### Biaxial strain in the (0001) plane and the volume per atom of Al2SbAs (R3m)

In this example, runs with PBE in VASP 6.6.1 are made at different settings of biaxial strain in the (0001) plane until the volume per atom of Al2SbAs (R3m) lies within 0.060 Å³ of 26.342 Å³. The admissible settings are -2.4, -1.6, -0.8 and 0 %, and no values between them are computed.

A first calculation at 0 % gives 26.823 Å³. The current value is too high, and stretching a crystal usually gives it more volume. Accordingly, −0.8 % is chosen next. It gives 26.504 Å³. Since the last step did not go far enough, the search proceeds to −1.6 %, where the result is 26.186 Å³. No setting meets the target. The target of 26.342 Å³ lies between the results for −1.6 % and −0.8 %, which are neighbouring settings, but neither result is within the tolerance. The closest is −1.6 %, with 26.186 Å³. A straight line between the two results reaches 26.342 Å³ at about −1.21 %.